To find the biaxial strain in the (001) plane at which the volume per atom of SnO2 (rutile) comes to 11.845 Å³ within 0.030 Å³, we ran LDA calculations in CP2K. The possible settings were -1.6, -0.8, 0, +0.8 and +1.6 %, and runs were restricted to these.

At 0 %, the first calculation gave 11.723 Å³. Because stretching a crystal usually gives it more volume and the last result was too low, the next setting followed directly: +0.8 %. Its run gave 11.850 Å³. The run at +0.8 % gave 11.850 Å³, which met the target of 11.845 Å³. The search took two runs. Exactly 11.845 Å³ would lie at about +0.769 %, interpolated between the runs.